For ZnS (zinc blende), the volume per atom is to be brought to 17.7 Å³ within 0.1 Å³ by choosing the pressure. Runs use PBEsol in Quantum ESPRESSO 7.5. Runs are possible only at 0, 2.5, 5, 7.5 and 10 GPa.

The search begins at 0 GPa, which gives 19.2 Å³. 2.5 GPa is tried next because the value so far is too high and pressure lowers the volume per atom. The result is 18.6 Å³. The step was in the right direction but fell short. A run at 7.5 GPa gives 17.7 Å³. This lies close enough to the target of 17.7 Å³, and the search stops after three runs.